Which of 10 crystals that contain fluorine reaches a volume per atom of 15.9 Å³, within 0.5 Å³? To answer this, I computed the volume per atom of one candidate at a time with SevenNet-l3i5 in SevenNet. For all candidates the mean atomic mass is available beforehand. I list it in the following table.

| candidate | structure | mean atomic mass (u) |
|---|---|---|
| MgCuF4 | Cmmm | 27 |
| CrCuF4 | Cmmm | 32 |
| CsCdF3 | cubic perovskite | 60 |
| Na6Se2ClO8F | Fm-3m | 27 |
| NbSe2F | P4/mmm | 67 |
| PdF2 | rutile | 48 |
| CaHgF4 | Cmmm | 53 |
| NaHF2 | R-3m | 15 |
| SrAgCO3F | P-6m2 | 39 |
| BaClF | P4/nmm | 64 |

I chose candidates using a trend seen in earlier results for crystals that contain fluorine: those with a higher mean atomic mass mostly also have a larger volume per atom.

The first candidate was NbSe2F, for which I obtained a volume per atom of 26.4 Å³.

Since the result is above the target, the next candidate was MgCuF4, with a lower mean atomic mass of 27 u. This gave 11.5 Å³.

A linear estimate from the last two results places the target near a mean atomic mass of 39 u. The nearest remaining candidate is SrAgCO3F, with 39 u, which gave 15.7 Å³.

The crystal thus meets the criterion, and the search was complete after three runs.